Adjusting the density of Ga2Te5 (I4/m) by varying the strain along [100] under uniaxial stress

This section shows how the strain along [100] under uniaxial stress needed for a density of 5.562 g/cm³ in Ga2Te5 (I4/m) can be found by calculation. We accept a deviation of 0.007 g/cm³ and use HSE06 in the unnamed code. It should be kept in mind that runs are possible at 0, +0.75, +1.5 and +2.25 % and at no other settings.

We begin at 0 % and obtain 5.655 g/cm³. The value so far is too high. We know that stretching a crystal usually lowers its density, so the next setting to try is +1.5 %. It gives 5.563 g/cm³. Since this value is close enough to the target of 5.562 g/cm³, the search is complete. It took two runs.